This entry records a search for the biaxial strain in its plane at which W2SeS3 (single layer) has a band gap of 2.05 eV, to within 0.05 eV. All runs use PBE0@PBE in GPAW. Structural relaxation was carried out separately, with PBE, before the present calculations. Calculations could be carried out only at the following settings: 0, +1, +2 and +4 %.

The first run, at +2 %, gave 2.51 eV. The value exceeds the target, and one run alone does not indicate the direction. A second run at 0 % gave 2.93 eV.

The last two results, joined by a straight line, indicate roughly +4.2 %. At +4 %, the closest setting, the result was 2.03 eV. This result falls within the accepted tolerance around the target of 2.05 eV. No further setting was tested.